Control of the biaxial strain in the (001) plane to set the mean nearest-neighbour distance of TaV2CN2 (Amm2)

Calculations with PBE (VASP 6.6.1) are used to find the biaxial strain in the (001) plane that brings the mean nearest-neighbour distance of TaV2CN2 (Amm2) to 2.09 Å, within 0.01 Å. Calculations are available only at the following settings: -2.4, -1.6, -0.8 and 0 %.

An initial run at 0 % gives 2.13 Å. The result so far is too high. Given that stretching a crystal usually moves its atoms apart, -0.8 % is chosen next and yields 2.12 Å.

Proceeding in the same direction to -2.4 % gives 2.09 Å. This lies within the tolerance, and the search ends.

The runs, in chronological order, are summarized in the following table.

| strain (%) | mean nearest-neighbour distance (Å) |
|---|---|
| 0 | 2.13 |
| -0.8 | 2.12 |
| -2.4 | 2.09 |